Using PBE in CP2K, runs at several settings of pressure are made until the lattice parameter c of ReMoS6 (P4/m) lies within 0.004 Å of 4.570 Å. At settings other than 0, 2, 4, 6 and 8 GPa, no runs are possible.

A first calculation at 0 GPa yields 4.596 Å. Here the value is too high. It is known that pressure usually shortens the lattice parameters, so 4 GPa is chosen next. The run gives 4.549 Å.

From the last two runs, a linear estimate gives about 2.2 GPa. Of the settings available, 2 GPa is nearest: 4.572 Å. Since this lies within the tolerance of the target value, no further runs are needed.